**The strain along [0001] under uniaxial stress at which AlAu2Sn (P-6m2) reaches a given mean nearest-neighbour distance**

At what strain along [0001] under uniaxial stress does the mean nearest-neighbour distance of AlAu2Sn (P-6m2) come to 2.739 Å, within 0.001 Å? This is answered by calculations with PW91, carried out in GPAW. The settings covered by the runs are -2.25, -1.5, -0.75 and 0 %. No other settings can be checked with this data.

The first setting tried is 0 %, and the result is 2.757 Å.
At this point the value is too high. The search continues on the side given by the fact that stretching a crystal usually moves its atoms apart, which leads to -1.5 % and a result of 2.745 Å.
A straight line through the last two runs reaches the target at about -2.25 %. The nearest available setting is -2.25 %, which gives 2.739 Å.
This meets the target of 2.739 Å within the tolerance. The search took three runs in total.